Runs with SevenNet-0+D3(BJ) in SevenNet 0.13.0 determine at which share of S replaced by Se the density of Li3PS4 (I-42m) comes to 2.27 g/cm³, within 0.09 g/cm³. Runs can be made at 0, 25, 50, 75 and 100 % and at no other settings.

A first run at 50 % gives 2.81 g/cm³. This is too high, and one run does not show which way to go. A second run at 25 % gives 2.45 g/cm³. The direction was right, the step too short. A run further on, at 0 %, gives 2.02 g/cm³. The target of 2.27 g/cm³ lies between the results for 0 % and 25 %, which are neighbouring settings, yet neither result is within tolerance. The search ends without a match. The nearest result, 2.45 g/cm³, comes from 25 %. Linear interpolation places the target at about 15 %.

The runs, listed in the order in which they were made:

```json
[
  {"share replaced (%)": 50, "density (g/cm³)": 2.81},
  {"share replaced (%)": 25, "density (g/cm³)": 2.45},
  {"share replaced (%)": 0, "density (g/cm³)": 2.02}
]
```